Calculations with rSCAN in VASP are used to find which of 10 crystals that contain aluminium has a band gap of 4.872 eV, within 0.200 eV. They are made for one candidate at a time. The table below lists the mean nearest-neighbour distance of each candidate, as known from earlier calculations.

```
candidate,mean nearest-neighbour distance (Å)
YAlInN3 (Imm2),2.1742
KAlSnO4 (P31c),1.9310
TaAlGe2O6 (P4/mmm),2.0091
Al2GaAsP2 (Imm2),2.3859
Al5Ni2Cu (Pm),2.4696
KAlGeO4 (P31c),1.9144
AlN (wurtzite),1.8843
AlP (zinc blende),2.3675
AlInO2 (I4mm),1.9776
AlPd (CsCl type),2.6432
```

Within crystals that contain aluminium, earlier results show a larger mean nearest-neighbour distance mostly paired with a smaller band gap, and this is what guides the choice here. Starting with KAlSnO4, we find a band gap of 3.336 eV. Since the value is too low, the next candidate is AlN, with a smaller mean nearest-neighbour distance of 1.8843 Å. Its result is 4.965 eV. AlN meets the target with 4.965 eV, after two runs.